A screen of crystals that contain nickel for a given mean nearest-neighbour distance

This record asks which of 11 crystals that contain nickel has a mean nearest-neighbour distance of 2.057 Å, to within 0.020 Å. The mean nearest-neighbour distance is calculated for one candidate at a time with PBE in Quantum ESPRESSO. Each candidate's mean atomic mass, known in advance, is as follows.

```
candidate,structure,mean atomic mass (u)
NiSi,P2_13,43.39
MnFeNi3Pt3,P4mm,109.01
Ni2Cu3,C2/m,61.60
Y2Ni3AsCl,R3m,66.32
NiPtRu2,P3m1,113.98
Al3Ni2Cu3,P-6m2,48.62
CoNiRuSi6,Imm2,43.02
Ni3Pd2,Immm,77.78
Al4NiCu2Pt,Pmm2,61.10
Li2NiAuO4,I-4m2,41.69
Li3FeNi3O8,R-3m,25.38
```

Among crystals that contain nickel, a higher mean atomic mass has mostly gone with a larger mean nearest-neighbour distance in earlier results. The search used this as a guide.

1. Al3Ni2Cu3 is calculated first and gives 2.394 Å.
2. With the result too high, the next choice is Li2NiAuO4, which has a lower mean atomic mass (41.69 u). The calculation gives 2.026 Å.
3. Draw a straight line through the last two results. It reaches the target near a mean atomic mass of 42.27 u. The closest remaining candidate is CoNiRuSi6 (43.02 u), and it gives 2.338 Å.

The search was closed at this point. Its rule, together with the values found so far, narrows the mean atomic mass of the crystal sought to between 41.69 u and 43.02 u. None of the candidates still untried lies within that range, and the closest result remains Li2NiAuO4's, at 2.026 Å.